The problem is to find which of 15 crystals that contain thallium has a band gap of 1.28 eV, within 0.20 eV. The band gap is calculated with HSE06 in VASP, for one candidate at a time. The geometries were not optimized anew: they had been relaxed beforehand with PBEsol.

Each candidate's mean atomic mass is known already, and the table below lists it.

| candidate | mean atomic mass (u) |
|---|---|
| Cs2Tl2BrCl5 (I4mm) | 93.2 |
| TlBiS2 (R-3m) | 119.4 |
| TlNi3Te3 (P6_3/m) | 109.0 |
| TlHClF (Ima2) | 65.0 |
| KTlPb2I6 (P4/mmm) | 141.9 |
| AlGaTlSb3 (P3m1) | 111.1 |
| Rb2ScTlCl6 (Fm-3m) | 63.3 |
| ZnGaTlO4 (R3m) | 57.6 |
| Mn3TlTe3 (P6_3/m) | 107.4 |
| Tl2SnSe3 (P-1) | 127.4 |
| CsTiTlCl6 (P3m1) | 66.4 |
| NbTlF8 (Amm2) | 44.9 |
| Tl3AsSe3 (R3m) | 132.1 |
| CsTlP2S6 (Imm2) | 59.2 |
| KAl2TlCl8 (Cmmm) | 48.4 |

For crystals that contain thallium, earlier results indicate that the band gap is mostly smaller where the mean atomic mass is higher. The choice of candidate is guided accordingly.

1. Starting with Tl3AsSe3, we obtain 0.84 eV.
2. The value lies below the target, which points to a crystal with a lower mean atomic mass. For TlBiS2, with 119.4 u, the result is 0.67 eV.
3. For TlBiS2, the value moved away from the target rather than toward it. The mean atomic mass is therefore not the only factor, and the search goes on. As the result is too low, we proceed to Mn3TlTe3, whose mean atomic mass of 107.4 u is lower. The calculation gives 0.00 eV.
4. Contrary to the guide, the value for Mn3TlTe3 departs from the target. The mean atomic mass does not account for everything, and the search is continued. Since the value is too low, the next candidate should have a lower mean atomic mass. We choose Cs2Tl2BrCl5 (93.2 u), which gives 1.32 eV.

This crystal is therefore the one sought, and the search ends here.